At what strain along [1-100] under uniaxial stress does the band gap of Ga2O3 (R-3c) come to 2.682 eV, within 0.007 eV? Calculations with LDA in SIESTA answer this. Values exist only at -1.5, -0.75, 0, +0.75 and +1.5 %, with no intermediate settings.

At -0.75 % the result is 2.803 eV. To learn which way lowers the value, which is too high, a second run at 0 % follows, with 2.772 eV. A straight line through the last two runs reaches the target at about +2.18 %, and the nearest available setting, +1.5 %, gives 2.687 eV. The result matches the target of 2.682 eV within the tolerance, so the search ends after three runs.

The runs described above are listed below in the order performed.

```
strain (%),band gap (eV)
-0.75,2.803
0,2.772
1.5,2.687
```